At what pressure does the density of IrMoO6 (P4/mmm) reach 6.31 g/cm³, to within 0.02 g/cm³? We answer this with calculations using PBE in Quantum ESPRESSO. The runs are restricted to 0, 5, 10 and 20 GPa, and no other settings can be used.

A first run at 0 GPa yields 5.83 g/cm³. At this stage the value is too low. We know that pressure raises the density, so we move to 5 GPa and obtain 5.97 g/cm³.

A straight line through the last two runs reaches the target at about 17.1 GPa. The nearest available setting is 20 GPa, which gives 6.32 g/cm³. This result is close enough to the target, so no further runs are needed.